The task is to find the strain along [100] under uniaxial stress at which Al3SbAs2 (Imm2) has a volume per atom of 24.397 Å³, within 0.010 Å³. Calculations with LDA in CP2K provide the answer. You can run the calculation only at 0, +0.8, +1.6 and +2.4 %.

Run one uses 0 % and returns 24.212 Å³. The current value is too low. From physics we know that stretching a crystal usually gives it more volume, so +1.6 % is the sensible next choice. It yields 24.402 Å³.

With this result the search is complete. If you interpolate between the runs, you get about +1.558 % for exactly 24.397 Å³.